Which of 12 crystals that contain iron has a longitudinal speed of sound of 4.453 km/s, within 0.090 km/s? We calculate the longitudinal speed of sound candidate by candidate with PET-OMat-S in UPET.

Before the search starts, we list the volume per atom of each candidate from earlier calculations.

```
candidate           volume per atom (Å³)
Th2FeReB8 (Amm2)                    10.8
Fe5Ni (P-6m2)                       10.4
LuFe2B2C (I4/mmm)                   10.8
Y3Sc3FeSbP (Pm)                     22.8
FeSe (rock salt)                    17.3
MnFe6PdPt2 (P4mm)                   13.0
MnFe2Pd7Pt2 (Pmm2)                  14.8
FeCoO3 (R-3)                         9.6
AlFe2Sn (Heusler)                   13.5
MnFe3Pt4 (I4/mmm)                   14.2
Fe3Ni5PdPt3 (Pm)                    12.8
Fe5Cu4Pt (P4/mmm)                   12.3
```

Among crystals that contain iron, a larger volume per atom has mostly gone together with a lower longitudinal speed of sound in earlier results, and the search makes use of this.

Candidate one is Fe5Ni, which yields 5.652 km/s.

To lower the result, we pick MnFe2Pd7Pt2, whose volume per atom is larger at 14.8 Å³. The calculation gives 4.483 km/s.

This crystal is the one the search looks for, and the search ends after two runs.